Calculations with PBEsol in Quantum ESPRESSO were used to find the biaxial strain in the (001) plane that brought the minimum optical phonon frequency of Li2O (antifluorite) to 474 cm⁻¹, within 3 cm⁻¹. We could run the calculations at -2, -1, 0, +1 and +2 %, and at no other settings.

Run 1 was made at -1 % and gave 460 cm⁻¹.

Since the value was too low and one run gave no direction, the next run was placed at 0 %. Result: 445 cm⁻¹.

Fitting a straight line to the last two runs gave about -1.9 %. The closest setting on hand, -2 %, was run next and gave 474 cm⁻¹.

That met the target within the tolerance. The search was closed after three runs.